### Biaxial strain in the (0001) plane needed for a chosen in-plane stress in Cd4TeSeS2 (R3m)

At what biaxial strain in the (0001) plane does the in-plane stress of Cd4TeSeS2 (R3m) reach 1.4 GPa, within 0.2 GPa? Calculations with PET-OMat-S in UPET were used to find out. Bear in mind that we can only look at -2, -1, +1 and +2 %, since those are the settings for which runs can be done here.

At +1 %, the starting point, the result is 0.8 GPa. The value so far is too low. Since more stretching needs more tensile stress, the next setting to try is +2 %, which gives 1.5 GPa. That is close enough to the target of 1.4 GPa, and the search ends. An interpolation between the runs puts the point where the value equals 1.4 GPa at about +1.86 %.